## Finding the biaxial strain in the (001) plane that gives Ca2Cu6P5 (I4/mmm) a set strain normal to the plane

Task: find the biaxial strain in the (001) plane at which the strain normal to the plane of Ca2Cu6P5 (I4/mmm) reaches 2.017 % within 0.200 %, using PET-OMat-S calculations in UPET. Runs are possible only at -2, -1, +1 and +2 %.

Start at +1 %, which gives −0.932 %. Because a crystal that is stretched in a plane usually gets thinner across it, a value that is too low calls for −1 %. Result: 0.969 %. Drawing a straight line through the last two results gives roughly −2.1 %. The closest setting, −2 %, yields 1.941 %. This lies within the tolerance. Done after three runs.

Here are the runs in the order they were carried out.

| strain (%) | normal strain (%) |
|---|---|
| 1 | −0.932 |
| −1 | 0.969 |
| −2 | 1.941 |